We are looking for a crystal among 12 point defects in crystals that contain oxygen with a change in volume per atom of 3.98 %, give or take 0.40 %. Each candidate is calculated in turn with r2SCAN+D3(BJ) in the unnamed code.

We start from the distance to the site's neighbours of the candidates, which earlier calculations have already provided.

| candidate | crystal structure | defect | mean distance to neighbours (Å) |
|---|---|---|---|
| Ba3TiTa2O9 | P-3m1 | N-doped, cell of 45 atoms | 1.9770 |
| Li7TaO6 | R3 | Se-doped, cell of 56 atoms | 2.3736 |
| Mg3Zn5O8 | Cm | Al-doped, cell of 32 atoms | 1.7916 |
| LiNbO3 | R3c | Ge-doped, cell of 40 atoms | 1.9085 |
| BaZn2O3 | Immm | 5.56% In | 2.1316 |
| NbGaO4 | C2/m | S-doped, cell of 36 atoms | 2.2487 |
| BaTiO3 | Amm2 | Mo-doped, cell of 40 atoms | 2.0182 |
| Mg4CdO5 | I4/m | B-doped, cell of 40 atoms | 1.9969 |
| LaGaS2O | Pbcm | As-doped, cell of 40 atoms | 2.3207 |
| AlInO3 | P6_3/mmc | Ge-doped, cell of 30 atoms | 1.9174 |
| TaGaO4 | P2/c | 12.5% S | 2.3986 |
| LuYO2F2 | R3m | Se-doped, cell of 24 atoms | 3.0522 |

Earlier results for point defects in crystals that contain oxygen show that those with a larger distance to the site's neighbours mostly have a larger change in volume per atom. We use that to pick the next candidate.

1. We start with B-doped Mg4CdO5, which gives −0.47 %.
2. That is too low. The next candidate, As-doped LaGaS2O, has a larger distance to the site's neighbours (2.3207 Å) and gives 4.19 %.

The result falls inside the tolerance, so this crystal is the one we were after.